We look for the biaxial strain in the (001) plane at which Fe2OF3 (Cmcm) has a density of 4.251 g/cm³, within 0.004 g/cm³, using PBE calculations in VASP. Calculations are available only at the following settings: -1, -0.5, 0, +0.5 and +1 %.

The search begins at 0 %, with a result of 4.230 g/cm³.
So far the result is too low. It is known that stretching a crystal usually lowers its density. The search therefore continues with −1 % and obtains 4.274 g/cm³.
The linear estimate from the last two runs is about −0.48 %. We take −0.5 %, the nearest setting available, and obtain 4.252 g/cm³.
This lies within the tolerance of the target, so the search ends after three runs.

For reference, the runs are repeated below in the sequence in which they were performed.

| strain (%) | density (g/cm³) |
|---|---|
| 0 | 4.230 |
| −1 | 4.274 |
| −0.5 | 4.252 |